To find the biaxial strain in the (0001) plane at which Zr2PtS6 (P-31m) has a median optical transition energy of 3.58 eV within 0.01 eV, runs at several settings are calculated with r2SCAN+D3(BJ) in VASP. Calculations are available only at -1, 0, +1 and +2 %.

A first run at +1 % yields 3.73 eV. The result lies above the target. Since one run cannot show the direction, a second one is made at +2 %. It yields 3.76 eV. The last step went the wrong way, so the next run is at -1 %, on the other side. It gives 3.58 eV. This meets the target of 3.58 eV within the tolerance, which ends the search.